Which of 9 crystals of space group P4/mmm has a density of 7.434 g/cm³, within 0.100 g/cm³? We answer this one candidate at a time. Each calculation uses AM05 in VASP. The table below lists the known mean atomic mass of each candidate.

| candidate | mean atomic mass (u) |
|---|---|
| Al5PtW2 | 87 |
| SrHf2SnO6 | 66 |
| NaLiSc2Se4 | 54 |
| IrRuSi4 | 68 |
| PdRuSi4 | 53 |
| Sr2ZrTiO6 | 41 |
| CdPbH4 | 54 |
| YScAl2N4 | 30 |
| Y2Sc2O | 57 |

The choice rests on earlier results for crystals of space group P4/mmm. There, a higher mean atomic mass mostly comes with a higher density. The first calculation is for CdPbH4. It yields 7.327 g/cm³. The value falls short of the target. We pick a higher mean atomic mass. Y2Sc2O has 57 u and yields 4.495 g/cm³. This result of Y2Sc2O runs against the guide. So the mean atomic mass is not the only thing that counts. We go on with the search. Being too low, the result pointed to a higher mean atomic mass. Al5PtW2 (87 u) was calculated next and gave 9.723 g/cm³. The linear estimate from the last two results is a mean atomic mass of about 74 u. The closest remaining candidate is IrRuSi4, with 68 u. Its result is 7.500 g/cm³. That is the crystal we wanted. The search took four runs.